Goal: the strain along [010] under uniaxial stress where SiGeO4 (Cmmm)'s minimum direct gap comes to 2.50 eV, within 0.01 eV. Calculations are done with PBEsol in FLEUR. Before these calculations, the structures were relaxed with PBE. The choice of setting is limited to 0, +1, +2 and +3 %.

We begin at 0 % and get 2.66 eV. The first run sat at an end of the range. Its value was too high. So only the settings on one side are left. We try +1 % next and get 2.58 eV. Draw a straight line through the last two results. It meets the target near +2.0 %. So the next run is at +2 %, which gives 2.50 eV. The result is close enough to 2.50 eV. The search ends after three runs.